This memo tracks a search over 9 crystals of space group P4/mmm. Target maximum atomic spin moment: 2.663 μB, within 0.100 μB. Runs use revPBE in Quantum ESPRESSO, one crystal at a time. The crystal structures were relaxed beforehand with PBE. The candidates and their density of states near the Fermi level, as found in earlier calculations, are as follows.

```
candidate  DOS within 0.2 eV of the Fermi level (states/eV per atom)
Ba2TaFeO6                                                      0.222
Ba2TaRuO6                                                      0.292
NbFePb2O6                                                      0.240
FePbO2                                                         0.551
AlNi6Ru                                                        1.031
Sr2HfRuO6                                                      0.485
Ba2TaCoO6                                                      0.277
CaFeO2                                                         0.449
CrAlNi6                                                        1.169
```

The choice follows a trend seen in earlier results. For crystals of space group P4/mmm, those with a higher density of states near the Fermi level mostly have a smaller maximum atomic spin moment.

The first run is on Ba2TaFeO6. It gives 3.409 μB.

Above target. Next candidate: CaFeO2, whose density of states near the Fermi level is higher at 0.449 states/eV per atom. Result: 2.671 μB.

The target was 2.663 μB. This crystal meets it, so the search stops.